Using r2SCAN in the unnamed code, I vary the strain along [001] under uniaxial stress until the transverse strain of Sn (I4_1/amd) is 0.17 % to within 0.03 %. My runs have to be done at one of -1, -0.5, +0.5 and +1 %.

Run 1 at +1 %: −0.25 %. Result is too low. From physics, a crystal that is stretched in one direction usually shrinks across it. Next I ran +0.5 %, and it gave −0.14 %.

The linear estimate from the last two runs is about −0.91 %. I used −1 %, the closest setting, and got 0.31 %. A straight line through the last two runs reaches the target at about −0.53 %. The nearest setting available is −0.5 %, which gives 0.15 %. Close enough to 0.17 %. Search done.